Here the candidates are 12 crystals that contain tin, and the target is a minimum direct gap of 1.75 eV within 0.05 eV. We compute it with PBE in VASP 6.6.1 for one crystal at a time.

The table lists the mean atomic mass of the candidates, which is known in advance.

| candidate | mean atomic mass (u) |
|---|---|
| CsYSn2O6 (P4/mmm) | 55.52 |
| AgSn2SbO6 (R3) | 56.30 |
| Sc2Sn2Te4Se (Cm) | 101.86 |
| Si5Sn3 (P-43m) | 62.07 |
| SiSnSe4 (P2) | 77.11 |
| KSn2BiO6 (Amm2) | 58.15 |
| Cs2RbSn3I9 (P-3m1) | 123.30 |
| Na4SnS4 (P-42_1c) | 37.66 |
| Zr5SnN8 (R-3m) | 49.06 |
| SnPbTeSe (Cm) | 133.12 |
| MgCdSn2O6 (Cm) | 47.01 |
| BaLi2SnSe4 (I-42m) | 73.23 |

Previous results for crystals that contain tin indicate that the minimum direct gap is mostly smaller when the mean atomic mass is higher. That helps us choose among the candidates.

Our first candidate, Na4SnS4, gives 2.08 eV. The value exceeds the target, so AgSn2SbO6, with a higher mean atomic mass of 56.30 u, comes next and gives 1.71 eV. We have found the crystal we were looking for, after two runs.